## Search over biaxial strain in the (0001) plane for a target density in AlInAsP (R3m)

For AlInAsP (R3m) we set out to find the biaxial strain in the (0001) plane at which its density reaches 4.39 g/cm³, within 0.01 g/cm³, by calculation with PBEsol in VASP. The calculations could only be carried out at -2, -1, 0, +1 and +2 %, so the answer has to be read from these settings.

The first run, at 0 %, gave 4.27 g/cm³.

Since stretching a crystal usually lowers its density, and the value found so far was too low, the search shifted to -2 %, where the result was 4.39 g/cm³.

That is close enough to the target of 4.39 g/cm³, and no further runs were needed.